**Dependence of the volume per atom of In2SeS (P-6m2) on biaxial strain in the (0001) plane**

The biaxial strain in the (0001) plane at which In2SeS (P-6m2) attains a volume per atom of 28.45 Å³, within 0.06 Å³, is sought through calculations with PBE+D3(BJ) in VASP. The runs are restricted to -1.5, -0.75, 0, +0.75 and +1.5 %.

Initially, at 0 %, the value is 27.91 Å³. It is known that stretching a crystal usually gives it more volume. As the value obtained so far is too low, +1.5 % is chosen next and yields 28.46 Å³. This is within the tolerance of the target, and the search ends. Interpolation between the runs places the exact value of 28.45 Å³ at about +1.473 %.